**Using the biaxial strain in the (001) plane to bring the density of TiW2Si5Ge (I4mm) to a chosen value**

We used VASP with PBEsol to work out which biaxial strain in the (001) plane gave TiW2Si5Ge (I4mm) a density of 8.026 g/cm³, allowing 0.020 g/cm³ either way. Only the settings 0, +1, +2 and +3 % are admissible for the calculations.

We started at 0 % and got 8.423 g/cm³. At this point the value was too high. We knew that stretching a crystal usually lowers its density, so we moved to +2 %, which gave 8.165 g/cm³.

Going by a straight line through the two latest results, the target sat at roughly +3.1 %. The closest setting on offer was +3 %, which came out at 8.037 g/cm³. This was close enough to 8.026 g/cm³, so no further runs were needed.

Here are all the runs we just went through, in the order we did them.

| strain (%) | density (g/cm³) |
|---|---|
| 0 | 8.423 |
| 2 | 8.165 |
| 3 | 8.037 |